The aim is a band gap of 1.19 eV for ZnGeN2 (Pna2_1), within 0.02 eV, by changing the thickness of a film with (100) faces. Each setting was calculated with PBEsol, using VASP 6.6.1. Since the calculations can only be done at 5.4, 8.2, 10.9 and 13.6 Å, the question really comes down to which of these settings gets closest.

Starting at 13.6 Å, the value is 1.10 eV. Starting at an extreme setting has a useful consequence here: the value was too low, so every remaining candidate lies on the same side. The next run used 8.2 Å and returned 1.19 eV. That is close enough to 1.19 eV, so no further runs were needed.